# NiS (NiAs type): finding the pressure that gives a chosen density

The aim here is to find the pressure that gives NiS (NiAs type) a density of 6.22 g/cm³, within 0.03 g/cm³. I ran the calculations with r2SCAN in the unnamed plane-wave code. The available settings are 0, 5, 10 and 15 GPa. No runs are possible between or beyond these values.

I began with a run at 0 GPa and got 5.72 g/cm³. The value so far is too low. Since pressure raises the density, I moved to 10 GPa, which gave 6.08 g/cm³. Drawing a straight line through the last two results, I expected the target near 13.9 GPa. The closest setting I could use was 15 GPa, which gave 6.23 g/cm³. Since this lies within the tolerance, no further runs were needed. The search took three runs in total.